The pressure at which the mean nearest-neighbour distance of Si3GeC4 (Pmm2) comes to 1.8686 Å, within 0.0006 Å, is sought. Calculations were performed with rev-vdW-DF2 in VASP. No settings other than 0, 1, 2 and 4 GPa were considered in the calculations.

A first run is made at 2 GPa. It gives 1.8747 Å.

The next run used 4 GPa, which gave 1.8690 Å. This setting was chosen on the side indicated by physics, since pressure usually brings the atoms closer together and the preceding value was too high. The target 1.8686 Å is thereby reached within the tolerance, and no further runs were made.